To find where the transverse strain of KLaSn2O6 (P4/mmm) comes to −0.48 %, within 0.05 %, we vary the strain along [100] under uniaxial stress and calculate each setting with PBEsol in VASP. Only the settings -2.4, -1.2, +1.2 and +2.4 % are available for calculation.

At −2.4 %, the calculation returns 0.55 %.

So far the result is too high, and physics points the way: a crystal that is stretched in one direction usually shrinks across it. The search therefore tries −1.2 % and obtains 0.27 %.

A straight line through the last two runs reaches the target at about +2.0 %. The nearest available setting is +2.4 %, and it gives −0.50 %.

This one is within the tolerance, and the search finishes.